For Ni3PtSi2Ge2 (P4mm), the goal is a volume per atom of 13.252 Å³, with a tolerance of 0.020 Å³. The setting to vary is the biaxial strain in the (001) plane, and each run is a PBE calculation in GPAW 26.7.0. The available runs cover -3, -2, -1 and 0 % and nothing in between.

At 0 %, the first calculation yields 13.400 Å³.

It is known that stretching a crystal usually gives it more volume. With the current value too high, the search moves to -1 % and obtains 13.239 Å³. This lies close enough to the target to end the search.